## Target lattice parameter c of GeSb2Se4 (I-4m2) via control of pressure

Target: lattice parameter c of GeSb2Se4 (I-4m2) equal to 10.8097 Å, tolerance 0.0200 Å. Variable: pressure. Method: LDA. Program: VASP 6.6.1. Runs are available only at the following settings: 0, 2, 4 and 6 GPa.

The initial calculation at 2 GPa yields 10.9348 Å. Because pressure usually shortens the lattice parameters, and the value obtained so far is too high, the search moves to 6 GPa. This run gives 10.7121 Å. The last two results, joined by a straight line, put the target near 4.2 GPa. The run is made at 4 GPa, the closest available setting, and gives 10.8151 Å. This meets the target within the tolerance, which concludes the search.